Here it is shown how the biaxial strain in the (001) plane can be found at which the volume per atom of V2O5 (P2_1/m) equals 11.23 Å³ to within 0.02 Å³. Each run is a calculation with HSE06+D3(BJ) in the unnamed plane-wave code. For this question, the settings at which runs can be carried out are -2.4, -1.2, 0, +1.2 and +2.4 %, and no others.

First, the calculation is run at 0 %, giving 11.13 Å³. So far the result is too low. It is known that stretching a crystal usually gives it more volume. Accordingly, +2.4 % is tried next, and 11.36 Å³ is obtained. From the last two runs, a straight line gives about +1.0 % for the target. The closest available setting, +1.2 %, is chosen, and 11.24 Å³ is found. The result is close enough to the target, 11.23 Å³, and no further runs are needed. In total, three runs were made.